### A search of crystals that contain titanium for a specified mean nearest-neighbour distance

We sought, among 12 crystals that contain titanium, a crystal with a mean nearest-neighbour distance of 2.7796 Å to within 0.0400 Å. Candidates were calculated one after another with PBEsol using Quantum ESPRESSO.

The following table gives the known mean atomic mass of each candidate.

| candidate | mean atomic mass (u) |
|---|---|
| Ba2ZrTiTe6 (P-3m1) | 117.9 |
| SrCaZrTiO6 (Pmm2) | 36.3 |
| TiSi2 (Immm) | 34.7 |
| Li2ZrTi (Imma) | 38.2 |
| BaSrHfTiO6 (P4/mmm) | 54.7 |
| TiNbAl2 (Amm2) | 48.7 |
| CaTi2Pb2 (P4/nmm) | 110.0 |
| Zr2TiNb3 (P-6m2) | 84.8 |
| Ti2Al2Cu2PtIr (P-4m2) | 83.0 |
| NaLiTiMoO6 (R3) | 27.0 |
| Ti3WC4 (Pm-3m) | 46.9 |
| ZrHf6TiO16 (Amm2) | 61.1 |

Among crystals that contain titanium, a higher mean atomic mass has mostly been found together with a larger mean nearest-neighbour distance in earlier results, and the selection of candidates was guided accordingly. The first candidate, Ti3WC4, gives a mean nearest-neighbour distance of 2.1479 Å. As the result falls short of the target, we turned to a crystal with a higher mean atomic mass, namely Zr2TiNb3 (84.8 u), which yields 2.7731 Å. As this value matches the target within the tolerance, the search ends with this crystal, after two runs in total.